The aim is to find the pressure at which SnPbO3 (cubic perovskite) has a maximum zone-centre phonon frequency without LO shift of 675.58 cm⁻¹, to within 4.00 cm⁻¹. Calculations were performed with PBEsol using VASP 6.6.1. Calculations are available only at the following settings: 0, 3, 6 and 9 GPa.

The first run, at 3 GPa, gives 703.56 cm⁻¹. Being too high, the result calls for a second run. With no direction known from one run, 0 GPa is chosen, giving 677.26 cm⁻¹. This is within the tolerance, and the search ends here.